The aim here is to find, among 17 crystals of two elements, one with a density of 8.4 g/cm³ to within 0.2 g/cm³. Each candidate gets its own AFQMC calculation in the unnamed code, one after the other.

For guidance we have the mean atomic mass of all candidates, as follows:

| candidate | mean atomic mass (u) |
|---|---|
| GeC (zinc blende) | 42.3 |
| MgTe (zinc blende) | 76.0 |
| PbF2 (fluorite) | 81.7 |
| BaO (rock salt) | 76.7 |
| CaO (rock salt) | 28.0 |
| CdTe (zinc blende) | 120.0 |
| BeO (zinc blende) | 12.5 |
| SrO (rock salt) | 51.8 |
| MgS (zinc blende) | 28.2 |
| BeO (rock salt) | 12.5 |
| PbTe (rock salt) | 167.4 |
| ZnTe (zinc blende) | 96.5 |
| InP (zinc blende) | 72.9 |
| GaSb (zinc blende) | 95.7 |
| CaF2 (fluorite) | 26.0 |
| MgTe (rock salt) | 76.0 |
| MgO (rock salt) | 20.2 |

Earlier results for crystals of two elements show that those with a higher mean atomic mass mostly have a higher density. We use this to guide the choice.

The search opens with GeC. Its density is 5.9 g/cm³. Since we fell short, the next candidate is ZnTe, whose mean atomic mass is higher at 96.5 u. It comes out at 5.7 g/cm³. The result for ZnTe moved away from the target, against the rule of thumb, so the mean atomic mass is not all that matters. We carry on with the search. To bring the value up to the target, we chose a crystal with a higher mean atomic mass, namely PbTe at 167.4 u. The result is 8.3 g/cm³. This meets the target: PbTe comes out at 8.3 g/cm³, after three runs.